Share of Au replaced by Pd and the formation energy of CuAuSn2 (R3)

Problem: determine the share of Au replaced by Pd that gives CuAuSn2 (R3) a formation energy of −0.05 eV/atom ± 0.01 eV/atom. Method: PET-MAD-S 1.6, as run in UPET 0.3.1. Only the settings 0, 33.3, 66.7 and 100 % can be computed.

Starting at 66.7 %, the calculation gives −0.18 eV/atom.
The value is below the target. Since a single point gives no direction, a second run follows at 33.3 %. It gives −0.12 eV/atom.
The change was in the right direction but too small. Going on to 0 % gives −0.05 eV/atom.
This agrees with the target of −0.05 eV/atom to within the tolerance, which ends the search after three runs.